## Finding the pressure that gives ZrPbS (P4/nmm) a chosen density

For ZrPbS (P4/nmm), a density of 8.668 g/cm³ is targeted, with a tolerance of 0.006 g/cm³. The pressure is varied, and each setting is calculated with PBEsol in VASP. Each calculation must use one of the settings 0, 0.5, 1 and 1.5 GPa. Settings outside this list are not available.

A first calculation is made at 1 GPa. It yields 8.623 g/cm³. The last result was too low. The correction follows from the fact that pressure raises the density. The next run was made at 1.5 GPa. This gave 8.665 g/cm³. This result lies within the tolerance, so the search ends here.